Aim: among 11 crystals of space group P-4m2, find one with a band gap of 1.182 eV (tolerance 0.050 eV). Each candidate is calculated in turn with LDA, using Elk 10.4.9. Structures were relaxed beforehand with PBE.

Candidates with their known mean atomic mass:

| candidate | mean atomic mass (u) |
|---|---|
| YGaN2 | 46.7 |
| HgPbSe2 | 141.4 |
| GaInP2 | 61.6 |
| Nb5VSn2 | 94.1 |
| GaInSb2 | 107.0 |
| GeSiC2 | 31.2 |
| Al2AsP | 40.0 |
| Si3Ge | 39.2 |
| GaInAs2 | 83.6 |
| Ga3AlAs4 | 67.0 |
| MgHgSe2 | 95.7 |

For crystals of space group P-4m2, a higher mean atomic mass has mostly gone with a smaller band gap in earlier results. This guides the choice here. The first crystal calculated is GaInAs2, giving 0.000 eV. Going to a lower mean atomic mass because the value is too low: GeSiC2, mean atomic mass 31.2 u, result 1.458 eV. The last two results, joined by a straight line, meet the target at a mean atomic mass of about 41.1 u. Of the remaining crystals, Al2AsP (40.0 u) is closest. It gives 1.155 eV. This crystal meets the target of 1.182 eV. Search ended after three runs.